Our question concerns LiBeAs (P4/nmm): which strain along [100] under uniaxial stress yields a density of 3.50 g/cm³ within 0.01 g/cm³? We proceed by running WC calculations in SIESTA. Since calculations could be done at -2, -1, 0, +1 and +2 % only, the question must be answered among these values.

Starting at 0 %, we find 3.53 g/cm³. The value so far is too high. Since stretching a crystal usually lowers its density, the next setting to try is +2 %, which gives 3.48 g/cm³. A linear estimate based on the last two results gives about +1.2 %. The closest setting available is +1 %, and there the result is 3.50 g/cm³. That is close enough to 3.50 g/cm³, and the search stops after three runs.